### A target band gap among films that contain cadmium

Among 15 films that contain cadmium, the aim is to find one with a band gap of 0.466 eV, within 0.080 eV. The band gap is calculated with PBEsol in VASP, one candidate at a time.

Earlier calculations give the mean nearest-neighbour distance of each candidate. The values are listed below.

```
candidate	crystal structure	film	mean nearest-neighbour distance (Å)
MnAlCdCu(110)	P4mm	4.0 Å	2.586
Cd3Hg3TeSe2S3(10-10)	P31m	6.4 Å	2.516
Zn4CdSe5(11-20)	R3m	4.0 Å	2.389
CdAg(110)	CsCl type	4.7 Å	2.873
NaCd(010)	Pmmn	7.8 Å	3.086
MgZnCdTe3(10-10)	P6_3mc	7.7 Å	2.675
Zn2CdSeS2(100)	Imm2	7.9 Å	2.339
Cd5Te4Se(11-20)	R3m	6.8 Å	2.719
CdTe(110)	zinc blende	11.6 Å	2.777
Sc2CdAgGe2(10-10)	–	8 Å, Cd at the surface	2.694
CdS(11-20)	wurtzite	10.3 Å	2.484
SrCd2SbAs(11-20)	–	9 Å, As at the surface	2.818
Zn2Cd2S3O(11-20)	–	8 Å, O at the surface	2.154
Cd3Cu2O5(110)	–	9 Å, Cu at the surface	2.012
ZnCdSeS(11-20)	P3m1	8.1 Å	2.363
```

Earlier work on films that contain cadmium links the mean nearest-neighbour distance to the band gap inversely. Where the mean nearest-neighbour distance is larger, the band gap mostly falls. This guides the selection. The first candidate is CdS(11-20). Its band gap comes out as 1.731 eV. The result is above the target. Moving to a larger mean nearest-neighbour distance leads to CdAg(110), whose mean nearest-neighbour distance is 2.873 Å. The calculation gives 0.000 eV. A linear estimate based on the two most recent results suggests a mean nearest-neighbour distance of about 2.768 Å. The nearest remaining crystal is CdTe(110), whose mean nearest-neighbour distance is 2.777 Å. It gives 1.289 eV. Fitting a straight line through the last two results points to a mean nearest-neighbour distance of about 2.838 Å. SrCd2SbAs(11-20) is the closest candidate left, at 2.818 Å, and gives 0.451 eV. This crystal is therefore the one sought, and the search ends.